For KTaO3 (cubic perovskite), we look for the biaxial strain in the (111) plane that gives a minimum direct gap of 2.777 eV (within 0.010 eV). Calculations with revPBE in FLEUR will tell us. Before these calculations, each structure was relaxed with PBEsol. Keep in mind that we cannot pick any setting we like. Runs exist for 0, +0.8, +1.6 and +2.4 % and nothing else.

We begin with a run at 0 %. It returns 2.863 eV. The first run sat at the edge of the available settings. Its result was too high, so every remaining candidate lies on one side. We try +1.6 % and get 2.691 eV. Fit a straight line to the last two points. The target falls at roughly +0.80 %. So we run at +0.8 %, the nearest setting. We get 2.777 eV. This is close enough to the target of 2.777 eV. We stop here.